Finding the biaxial strain in the (100) plane for a target minimum direct gap in Si9Ge3N16 (P1)

The goal is the biaxial strain in the (100) plane at which Si9Ge3N16 (P1) has a minimum direct gap of 4.03 eV, to within 0.02 eV. Runs use PBE in GPAW 26.7.0. Settings available for runs: -1.5, -1, -0.5 and 0 %. Intermediate values are not covered.

A first run at 0 % yields 3.73 eV. Since the first run already sat at the end of the range and fell short of the target, only settings on one side are left. Next is -0.5 %: 3.84 eV. The last two runs, joined by a straight line, point to about -1.36 %. The closest setting we can use is -1.5 %, giving 4.03 eV. This matches the target of 4.03 eV within tolerance. The search stops after three runs.